Task: find which of 11 crystals of space group Cm that contain arsenic has a Young's modulus of 108.1 GPa, within 7.0 GPa. The Young's modulus is calculated for one candidate at a time with PET-OMat-S in UPET 0.3.1. The table lists the formation energy for each candidate, taken from earlier calculations.

```
candidate    formation energy (eV/atom)
Al5As3P2                          −0.54
Al3InSb3As                        −0.18
Al2In3As4P                        −0.33
Bi3As                              0.02
In5AsP3N                          −0.11
AlBSbAs                            0.18
TaNb5As3P3                        −0.81
TaNb2AsP2                         −0.84
Al8GaInAs10                       −0.43
Al3In3As4P2                       −0.35
GaIn4Sb2As3                       −0.19
```

In earlier results on crystals of space group Cm that contain arsenic, formation energies and Young's moduli mostly move in opposite directions, a higher formation energy going with a lower Young's modulus. The search relies on this.

Starting with Al2In3As4P, the result is 79.5 GPa. Since the value is too low, the next candidate is Al8GaInAs10, whose formation energy is lower (−0.43 eV/atom). Result: 94.7 GPa. The last two results give a linear estimate of about −0.52 eV/atom for the formation energy, so Al5As3P2, at −0.54 eV/atom, is next. It gives 105.6 GPa. This crystal is the match, found after three runs.